## Which strain along [0001] under uniaxial stress gives the wanted density for Sn3N4 (P6_3/m)

Target: a density of 5.877 g/cm³ for Sn3N4 (P6_3/m), within 0.005 g/cm³. The setting to vary is the strain along [0001] under uniaxial stress. All runs use PBEsol in VASP. Only -2, -1, 0, +1 and +2 % can be used. Other settings are not available for runs.

The search starts at 0 %. The result is 5.899 g/cm³. So far the result is too high. Since stretching a crystal usually lowers its density, the search moves to +1 %. That run gives 5.874 g/cm³.

This lies within the tolerance. The search took two runs. Between the runs, interpolation places exactly 5.877 g/cm³ at roughly +0.88 %.